The target is a work function of 5.03 eV for IrMo (Pmma), within 0.01 eV. The setting to vary is thickness of a film with (100) faces. Each run uses r2SCAN+rVV10 in VASP. Before these calculations, the structures were relaxed. The method for that step was PBE. The settings at which a calculation may be performed are restricted to 6.7, 8.9, 11.1 and 13.4 Å.

Start at 8.9 Å. The result is 4.95 eV.
The value is below the target. The direction is not yet known. A second run at 6.7 Å gives 5.03 eV.
The target is met within the tolerance. That ends the search after two runs.